## Which of the crystals that contain arsenic meets a set band gap

We search 9 crystals that contain arsenic for one with a band gap of 0.304 eV, within 0.060 eV, computing candidates one by one with HSE03 in the unnamed plane-wave code. Geometries were relaxed with PBEsol before the runs reported here.

Below, every candidate appears with its known mean atomic mass.

| candidate | mean atomic mass (u) |
|---|---|
| AlIn5AsP5 (P3m1) | 69.2 |
| Al6Sb3As2P (P3m1) | 59.0 |
| GaAs (zinc blende) | 72.3 |
| Ga2InAsP2 (Imm2) | 65.2 |
| AlGa5SbAs5 (P3m1) | 72.7 |
| InAs (zinc blende) | 94.9 |
| AlGa5As3P3 (Pm) | 57.8 |
| AlGa2AsP2 (Imm2) | 50.5 |
| Ga2SbAsP2 (Imm2) | 66.3 |

Among crystals that contain arsenic, a higher mean atomic mass has mostly gone with a smaller band gap in earlier results, and the search uses this as a guide.

A first run on Al6Sb3As2P yields 0.928 eV.

Too high. Moving to a higher mean atomic mass, we try AlIn5AsP5 (69.2 u) and get 1.153 eV.

Contrary to the rule of thumb, AlIn5AsP5 moved further from the target. Mean atomic mass alone does not decide the outcome, and we carry on. With the result too high, we turn to InAs, which has a higher mean atomic mass (94.9 u). Result: 0.294 eV.

With this result, the crystal that was looked for is found after three runs.